Among 13 crystals of space group Pm, I looked for one with a minimum direct gap of 0.60 eV (within 0.10 eV), calculating candidates one by one with r2SCAN in VASP. For each candidate, the formation energy from earlier calculations is as follows.

| candidate | formation energy (eV/atom) |
|---|---|
| Nb2VSbO10 | -2.393 |
| ZrSi2GeO8 | -2.718 |
| MgZn3Te2Se2 | -0.801 |
| HfTi2Pb3O9 | -2.666 |
| Mg3Zn5Te8 | -0.738 |
| YSc4In3N8 | -1.306 |
| Al2In2BiAs3 | -0.346 |
| Si3Ge12Sn | 0.034 |
| Cs4ZnHgCl8 | -1.804 |
| HfSi3Ge2N8 | -0.952 |
| TaNbO5 | -3.012 |
| Ca2ZrSnO6 | -2.962 |
| ZrGe2SnO6 | -1.976 |

The choice of the next candidate is guided by earlier results for crystals of space group Pm, in which a higher formation energy mostly coincided with a smaller minimum direct gap.

For the first candidate, Si3Ge12Sn, the minimum direct gap comes out as 0.27 eV. Too low, so Al2In2BiAs3 was next, as its formation energy of -0.346 eV/atom is lower. The result was 0.31 eV. That is too low, so the next candidate should have a lower formation energy: Mg3Zn5Te8, at -0.738 eV/atom. It gave 2.07 eV. I have to report that the search did not turn up the crystal. From the data collected so far, and following the selection rule, its formation energy ought to lie between -0.738 eV/atom and -0.346 eV/atom. No candidate that has not yet been tried sits in that window. For reference, the closest result was 0.31 eV for Al2In2BiAs3.